InAs (zinc blende): share of As replaced by P required for a given Young's modulus

Calculations with PET-MAD-S 1.6 in UPET 0.3.1 were used to find at which share of As replaced by P the Young's modulus of InAs (zinc blende) came to 73 GPa, within 1 GPa. Calculations could be carried out only at 0, 25, 50, 75 and 100 %.

A first calculation at 100 % yielded 78 GPa. The value from the first run was too high, and that run had already used a setting at the limit of the range. This left settings on one side only. The run with 75 % gave 73 GPa. With this value inside the tolerance, the search was complete after two runs.